## Adjustment of biaxial strain in the (0001) plane to reach a target density in ZnAl (R-3m)

Calculations with PBE+D3 in CP2K are used to find the biaxial strain in the (0001) plane at which the density of ZnAl (R-3m) comes to 4.884 g/cm³, to within 0.008 g/cm³. Calculations are available only at 0, +1, +2 and +3 %.

At 0 %, the starting point, the calculation gives 5.048 g/cm³. So far the result is too high. It is known that stretching a crystal usually lowers its density. The search therefore moves to +2 %, and the result there is 4.945 g/cm³. On a linear estimate from the last two points, the target would be met at about +3.2 %. A run at +3 %, the nearest setting available, gives 4.886 g/cm³. With this result inside the tolerance, the search is complete after three runs.

The runs described above are listed below in the order in which they were carried out.

```
strain (%),density (g/cm³)
0,5.048
2,4.945
3,4.886
```